Ti (P6/mmm): pressure required for a given density

At which pressure does the density of Ti (P6/mmm) come to 4.84 g/cm³, within 0.02 g/cm³? This is determined by calculations with PET-OMAD-S in UPET. The search is confined to 0, 2, 4 and 8 GPa, since runs are possible at these settings only.

The first run, at 2 GPa, gives 4.92 g/cm³.

The result so far is too high, and pressure raises the density. On that basis the search continues with 0 GPa, which returns 4.83 g/cm³.

That meets the target of 4.84 g/cm³ within the set tolerance, so no further runs are needed.